Finding the biaxial strain in the (0001) plane at which Ga6In2Se5S3 (P3m1) reaches a wanted band gap

At which biaxial strain in the (0001) plane does the band gap of Ga6In2Se5S3 (P3m1) reach 1.471 eV, within 0.020 eV? We answer this with r2SCAN+D3(BJ) calculations in VASP 6.6.1. Runs can be performed at -2.25, -1.5, -0.75 and 0 %, but not at any intermediate setting.

Starting at 0 %, we obtain 1.132 eV. The first run used an end setting of the range and gave a value that is too low, so only settings on one side remain. We therefore continue with -1.5 %, which gives 1.422 eV.

Going further in the same direction, to -2.25 %, yields 1.474 eV. This lies within the tolerance, which completes the search.